### A crystal with a set minimum direct gap, sought among crystals that contain tin

The 11 candidates are crystals that contain tin, and the aim is a minimum direct gap of 2.116 eV within 0.050 eV. Calculations use PBE0 in PySCF 2.15.1, one candidate per run. A separate PBE+D3(BJ) relaxation preceded these calculations. For guidance, the already known mean atomic mass of every candidate is tabulated below.

```
candidate,structure,mean atomic mass (u)
HfSnS4,P3m1,70.9
ZrSnSeS3,P3m1,64.2
SnS2,P6_3mc,60.9
TiSnN2Cl2,Pmm2,44.2
SnS2,CdI2 type,60.9
SnSe2,CdI2 type,92.2
PtSnS4,P3m1,73.7
SnPbP2,R3m,97.0
HfSnSe2S2,P3m1,86.5
SnS2,I-42d,60.9
HfSnS4,P-3m1,70.9
```

Previous results for crystals that contain tin indicate that a higher mean atomic mass mostly comes with a smaller minimum direct gap. Candidates were chosen with this in mind. A first calculation, for HfSnS4 (P-3m1), gives 3.267 eV. Too high. Next comes SnPbP2, whose mean atomic mass is higher (97.0 u). Result: 1.885 eV. A straight line through the last two points meets the target at a mean atomic mass of about 92.6 u. SnSe2 is taken as nearest, at 92.2 u, and gives 2.090 eV. With this, a crystal matching the target of 2.116 eV is identified. The search ends here.